The task is to find a crystal among 12 crystals that contain phosphorus whose bulk modulus is 90.1 GPa. A deviation of 5.0 GPa is allowed. We calculate one candidate after another with PBEsol in the unnamed plane-wave code.

The mean nearest-neighbour distance of each candidate was calculated earlier. The next table gives these values.

```
candidate   structure  mean nearest-neighbour distance (Å)
In2AsP             Pm                               2.5737
Mg2Si2As3P         C2                               2.3651
InBAsP            R3m                               2.1411
Zn3Si2GeP6         C2                               2.2924
Ga4SbAsP2         I-4                               2.4065
ThPTe          P4/nmm                               3.0062
InBP2            R-3m                               2.3639
B4PN3           P-43m                               1.6596
Ba2Na3SrP3       Amm2                               3.0379
Zr2PC           P-3m1                               2.4194
Al3AsP2         P-4m2                               2.3885
B3SbAsP          P3m1                               2.0331
```

The choice is guided by earlier results for crystals that contain phosphorus. In those, the mean nearest-neighbour distance and the bulk modulus mostly move in opposite directions. A larger mean nearest-neighbour distance therefore points to a lower bulk modulus.

The first calculation is for Al3AsP2. It gives 81.8 GPa.

We are below the target. Next is Mg2Si2As3P, with a smaller mean nearest-neighbour distance of 2.3651 Å. Its result is 65.3 GPa.

Against the rule of thumb, Mg2Si2As3P moved the result away from the target. So the mean nearest-neighbour distance does not explain everything. The search continues. We are below the target. Next is Zn3Si2GeP6, with a smaller mean nearest-neighbour distance of 2.2924 Å. Its result is 89.9 GPa.

The result is close enough to the target. This crystal is the answer.